### Steering the band gap of AlSb (zinc blende) with the share of Al replaced by In

This search looks for the share of Al replaced by In that gives AlSb (zinc blende) a band gap of 1.741 eV, within 0.070 eV. Each run is a calculation with HSEsol in VASP 6.6.1. These calculations start from structures relaxed with PBEsol. The calculations could be run only at 0, 25, 50, 75 and 100 %.

A first run at 75 % returns 0.843 eV.

That is too low. A single run does not show which way to go, so a second run follows at 25 %. It gives 1.555 eV.

The last step went the right way, but not far enough. The next run goes further, to 0 %, and gives 1.789 eV.

This meets the target closely enough, and the search ends.

Interpolating between the calculated points gives about 5.1 % for exactly 1.741 eV.

The table that follows sums up the runs, from first to last.

| share replaced (%) | band gap (eV) |
|---|---|
| 75 | 0.843 |
| 25 | 1.555 |
| 0 | 1.789 |